Calculations with PBE in VASP are used to determine the biaxial strain in the (001) plane at which AlGaO3 (Cm) has a strain normal to the plane of 0.9 %, to within 0.1 %. It should be kept in mind that the calculations were restricted to -1.6, -0.8, +0.8 and +1.6 %.

The first run, at +1.6 %, gives −0.8 %. The current value is too low, and the physics offers a clear guide here: a crystal that is stretched in a plane usually gets thinner across it. Following this, the search turns to +0.8 %, where the value is −0.4 %. Fitting a straight line to the last two results gives an estimate of about −1.80 %. The nearest available choice is −1.6 %, where the calculation returns 0.9 %. That result is close enough to the target, so no further runs are needed. In total the search took three runs.